**MgTe (wurtzite): finding the pressure that gives a chosen band gap**

Which pressure brings the band gap of MgTe (wurtzite) to 3.8 eV, within 0.1 eV? Calculations with HSE06, carried out in VASP, settle this. Before these calculations, the structures were relaxed with PBE. Only the settings 0, 1.5, 3 and 6 GPa can be computed.

Starting at 3 GPa, we obtain 3.5 eV. The result lies below the target. A single run cannot reveal the trend, so the next run is at 0 GPa. The value there is 3.1 eV. A linear estimate from the last two runs puts the target near 5.2 GPa. We run at 6 GPa, the closest available setting, and obtain 3.8 eV. This lies within the tolerance. The search ends here.